### Selecting among crystals that contain carbon by effective electron mass

The question is which of 8 crystals that contain carbon has an effective electron mass of 1.5 mₑ, within 0.1 mₑ. The effective electron mass is calculated with HISS in the unnamed plane-wave code, for one candidate at a time. Before these calculations, the structures were relaxed with HSE06+D3.

The table below lists the band gap of each candidate. These values come from earlier calculations.

```
candidate        band gap (eV)
CO2 (Cmce)               9.327
Se2C (P4_2/mnm)          3.515
H4SeC7 (Pbca)            3.625
FeC5O5 (C2/c)            5.432
SeCO (R3m)               5.727
H27C17S (P-1)            3.844
H4CSN2 (P2_1/c)          6.088
CO2 (rutile)             9.322
```

Earlier results for crystals that contain carbon show that those with a larger band gap mostly have a smaller effective electron mass. This guides the choice.

The search starts with H4CSN2. It gives 1.1 mₑ. This is too low. So the next candidate should have a smaller band gap. It is FeC5O5, with a band gap of 5.432 eV. It gives 3.4 mₑ. On a straight line through the last two points, the target lies at a band gap of about 5.974 eV. SeCO, with 5.727 eV, is nearest among those left. Its result is 1.3 mₑ. The wanted band gap lies between 5.432 eV and 5.727 eV, judging by the results and the rule that guided the search. No untried candidate falls in this range. The search therefore ends here, after three runs. The closest value was 1.3 mₑ, for SeCO.